## Searching crystals of space group P1 for a target effective hole mass

Among 9 crystals of space group P1, we look for an effective hole mass of 0.53 mₑ within 0.08 mₑ. Candidates are run one after another with mBJ in VASP. Structural relaxation was done separately, with PBEsol.

Earlier calculations give the band gap of each candidate, listed below.

```
candidate     band gap (eV)
Si3GeAs4SeO           0.831
AlGaIn2Te6            1.147
WMo3O12               2.218
Si3GeAs4O2            1.323
GaInP2N4O2            4.094
Al3Ga4As7             2.025
SiGe3As4O2            1.063
ZrSi2GeN4O2           4.325
Mg2Zn4CdSnO8          1.759
```

The choice is guided by earlier results for crystals of space group P1: where the band gap is larger, the effective hole mass is mostly larger as well.

A first run on WMo3O12 yields 2.84 mₑ.

The value lies above the target. Next is SiGe3As4O2, whose band gap of 1.063 eV is smaller, and it gives 0.55 mₑ.

This crystal is the one sought, so the search ends after two runs.